At which biaxial strain in its plane does the mean nearest-neighbour distance of Cr2I2Br3Cl (single layer) reach 2.5159 Å, within 0.0005 Å? Calculations with PBE in GPAW are used to answer this question. Within this study, a crystal can be computed at -0.5, 0, +0.5 and +1 % only.

A first calculation at 0 % yields 2.5194 Å. It is well established that stretching a crystal usually moves its atoms apart. As the current result was too high, the setting -0.5 % was the sensible next choice, and it returned 2.5159 Å. The result falls within the tolerance, which concludes the search.